The question was which pressure brings the density of Ba2AuSbS4 (Pmmm) to 5.63 g/cm³, give or take 0.01 g/cm³. I answered it with PBEsol runs in VASP. We can only run it at 0, 0.5, 1 and 1.5 GPa.

At 0 GPa, the result was 5.40 g/cm³. The value so far is too low. We know that pressure raises the density. So I tried 1 GPa next. It gives 5.55 g/cm³. Drawing a straight line through the last two points gives about 1.53 GPa. The closest I could run was 1.5 GPa, which gave 5.63 g/cm³. This lies within the tolerance of the target. The search took three runs.

The table below lists every run in order.

```
pressure (GPa)  density (g/cm³)
0                          5.40
1                          5.55
1.5                        5.63
```